The goal is to find the biaxial strain in the (0001) plane at which the maximum atomic spin moment of V2O3 (R-3c) comes to 0.92 μB, give or take 0.01 μB. The tool for this is LDA, run in SIESTA 5.4.2. These calculations start from structures relaxed with PBEsol. Runs were possible at a fixed set of values, namely -0.75, 0, +0.75 and +1.5 %.

The first run, at 0 %, gives 0.86 μB.

The value is too low. One run cannot tell us the direction, so we try +0.75 % next. The result is 0.90 μB.

Right direction, not far enough. The search continues at +1.5 %, which yields 0.93 μB.

The value falls within the tolerance. With three runs, the search is complete.

For reference, the following table collects each run from the text in its original order.

```
strain (%),max. spin moment of an atom (μB)
0,0.86
0.75,0.90
1.5,0.93
```